**How the thickness of a film with (101) faces controls the work function of Sn (I4_1/amd)**

For Sn (I4_1/amd), where does the work function hit 4.05 eV, to within 0.01 eV, as we vary the thickness of a film with (101) faces? We find out with PBE in Quantum ESPRESSO 7.5. We're limited here, because the only settings available for a run are 5.7, 11.3, 17 and 22.7 Å.

We start at 17 Å, which gives 4.00 eV. That is too low, and from a single run we can't tell which way to move, so the second run goes at 5.7 Å. It gives 3.88 eV.

We stepped the wrong way there. Going to 22.7 Å, on the opposite side, gives 4.05 eV. That is within the tolerance of the target, so the search stops here.